In6IrSi2O8 (Fm-3m): setting the volume per atom by changing the biaxial strain in the (001) plane

For In6IrSi2O8 (Fm-3m), the biaxial strain in the (001) plane is changed until the volume per atom is 15.17 Å³, within 0.02 Å³. All runs are done with PBE in VASP 6.6.1. Only the values -3.6, -2.4, -1.2 and 0 % can be sampled in the calculations.

The first run, at 0 %, gives 15.43 Å³.

The value is too high at this point. We moved to -2.4 %, since stretching a crystal usually gives it more volume. The new value is 15.16 Å³. The result is within the tolerance, so the search stops. In total we made two runs.